Adjustment of the pressure for a chosen mean nearest-neighbour distance of Zn3TeC (Pmmm)

Calculations with GPAW at the LDA level were used to find the pressure for which the mean nearest-neighbour distance of Zn3TeC (Pmmm) lies within 0.0040 Å of 2.1133 Å. Only a fixed set of settings could be run, namely 0, 4, 8 and 16 GPa.

The starting point was 0 GPa, where the value came out as 2.1502 Å. It is known that pressure usually brings the atoms closer together. Because the current value was too high, this pointed to 8 GPa as the next setting, and the run there gave 2.1050 Å.

The results at 0 GPa and 8 GPa enclose the target. A run at 4 GPa, between them, gave 2.1257 Å. The search ended without a match. The target of 2.1133 Å falls between the results for the neighbouring settings 4 GPa and 8 GPa, but both lie outside the tolerance. I report 8 GPa as the closest, at 2.1050 Å, and linear interpolation places the target near 6.4 GPa.